## Finding the share of Te replaced by S that gives Sc2GeTe3Se (Imm2) the wanted lattice parameter c

At which share of Te replaced by S does the lattice parameter c of Sc2GeTe3Se (Imm2) reach 11.39 Å, within 0.03 Å? I ran PBEsol calculations in GPAW to find out. For this check, the available settings are 0, 33.3, 66.7 and 100 %, so the answer has to come from one of those.

The first calculation, at 0 %, gives 11.46 Å. First run: an extreme setting, and the value is too high. There is nothing further out in that direction, so the search moves the other way. 33.3 % gives 11.38 Å. That is within the tolerance, so the search stops here. Interpolated, the setting for exactly 11.39 Å is about 29.1 %.